Calculations with SevenNet at the SevenNet-l3i5+D3(BJ) level are employed to determine the biaxial strain in the (0001) plane at which the mean nearest-neighbour distance of MgZn5O6 (P31m) equals 1.968 Å within 0.001 Å. Because runs can be performed only at -2.25, -1.5, -0.75 and 0 %, the discussion that follows is confined to these settings.

The search begins at 0 %, where the result is 1.983 Å.

The result so far was too high, and since stretching a crystal usually moves its atoms apart, the next run used -1.5 %, which gave 1.973 Å.

A straight line through the last two runs reaches the target at about -2.25 %, and the nearest available setting, -2.25 %, gives 1.968 Å.

This value is within the tolerance of the target, so no further runs were needed, and the search was complete after three runs.